The aim is to find, among 14 films that contain strontium, one with an ionisation energy of 5.0 eV to within 0.1 eV. I compute the ionisation energy for one candidate at a time using PBEsol in GPAW 26.7.0. I start from the band gap values of the candidates, known from earlier calculations and collected in the following table.

```
candidate          crystal structure                     film  band gap (eV)
SrCu2SiS4(100)                 I-42m                   15.3 Å          1.410
SrO(110)                   rock salt                    9.1 Å          1.686
Sr4As2O(100)                  I4/mmm                    9.6 Å          0.517
SrCaPBr(110)                       –   9 Å, Ca at the surface          0.557
SrHf2PbO6(100)                 I-42m                    5.7 Å          3.721
Sr3P4(010)                      Fdd2                    8.6 Å          0.994
SrTe(110)                  rock salt                    9.4 Å          1.650
SrCdF4(11-20)                   R-3m                    5.9 Å          3.874
CsSrCl3(110)                    Cmcm                    4.1 Å          4.245
SrCd2As2(0001)                 P-3m1                   14.7 Å          0.224
Sr3Cd2S5(001)                      –  15 Å, Cd at the surface          0.434
SrZnNF(100)                   P4/nmm                    7.3 Å          1.033
SrHfO3(100)                   I4/mcm                   11.4 Å          3.971
SrCaAl4Si4(11-20)                  –   8 Å, Sr at the surface          0.225
```

Among films that contain strontium, a larger band gap has mostly gone with a higher ionisation energy in earlier results, and I rely on this to choose among the candidates.

I begin with SrZnNF(100) and find an ionisation energy of 4.6 eV. With the result below the target, I move to SrCu2SiS4(100), whose band gap of 1.410 eV is larger. The calculation gives 4.8 eV. A linear estimate from the last two points gives a band gap of about 1.787 eV. I therefore calculate SrO(110), with 1.686 eV the closest remaining, and get 3.1 eV. SrO(110) does not follow the rule of thumb, indicating that factors other than the band gap also count. Since the value is too low, the next candidate should have a larger band gap. I take SrCdF4(11-20) (3.874 eV), which yields 6.5 eV. With the result above the target, I move to SrHf2PbO6(100), whose band gap of 3.721 eV is smaller. The calculation gives 5.1 eV. This crystal is the one sought, as its value is close enough to 5.0 eV to meet the tolerance.